## Tuning the share of In replaced by Al to reach a chosen lattice parameter c for GaInAs2 (P-4m2)

The exercise asked at which share of In replaced by Al the lattice parameter c of GaInAs2 (P-4m2) reached 5.908 Å, within 0.010 Å. Calculations with PBEsol in the unnamed code were used to answer it. Only 0, 33.3, 66.7 and 100 % were open to calculation, so the answer had to be chosen from among these values.

Starting at 33.3 %, we found 5.820 Å.

The value was too low. Since one run could not tell us the direction, we tried 100 % next and obtained 5.665 Å.

The last step went the wrong way, so the next run was made on the other side, at 0 %. It gave 5.908 Å.

The result was close enough to 5.908 Å, within the tolerance, and the search stopped here.

For reference, the runs were tabulated as follows, in the sequence in which they were performed.

| share replaced (%) | c (Å) |
|---|---|
| 33.3 | 5.820 |
| 100 | 5.665 |
| 0 | 5.908 |